Aim: find which of 15 crystals of space group Immm has a net spin moment per atom of 0.337 μB, within 0.020 μB. The net spin moment per atom is calculated with r2SCAN in VASP 6.6.1, one candidate at a time.

The candidates and their mean nearest-neighbour distance, as known from earlier calculations, are as follows.

```
candidate,mean nearest-neighbour distance (Å)
TiV3O8,1.92
Sr3Ni2O5,2.10
Al2Os,2.57
Hf3Ti3Cr2N8,2.12
Sr3Mn2O5,2.13
NbV2SnO8,1.97
Zr3V2N5,2.21
CrGe2S3,2.58
Ti3VO8,1.94
CrGe2SeS2,2.63
CrGe2Se3,2.71
Fe2MoB4,1.95
CrGe2Se2S,2.64
Hf3V2N5,2.20
Ca2CoO3,2.03
```

Guide for the search: in earlier results for crystals of space group Immm, the net spin moment per atom is mostly larger where the mean nearest-neighbour distance is larger.

1. TiV3O8 is calculated first. The net spin moment per atom is 0.250 μB.
2. Too low. So the next candidate has a larger mean nearest-neighbour distance. This is Ca2CoO3, at 2.03 Å. Result: 0.167 μB.
3. Ca2CoO3 moved the value away from the target, against the rule of thumb. The mean nearest-neighbour distance alone does not decide the result. The search continues. Since the value is too low, I choose a crystal with a larger mean nearest-neighbour distance, namely Zr3V2N5 at 2.21 Å. Its result is 0.447 μB.
4. A straight line through the last two results puts the target at a mean nearest-neighbour distance of about 2.14 Å. Closest among those left is Sr3Mn2O5 (2.13 Å), which gives 0.688 μB.
5. This step went away from the target, although the rule of thumb said otherwise. So the mean nearest-neighbour distance does not explain everything. Sr3Mn2O5 is set aside, and the search continues. Since the value is too high, the search moves to a smaller mean nearest-neighbour distance: Sr3Ni2O5 (2.10 Å), giving 0.078 μB.
6. Below the target. Next candidate: Hf3Ti3Cr2N8, with a larger mean nearest-neighbour distance of 2.12 Å. Result: 0.348 μB.

The result is within the tolerance. This crystal is the answer. The search took six runs.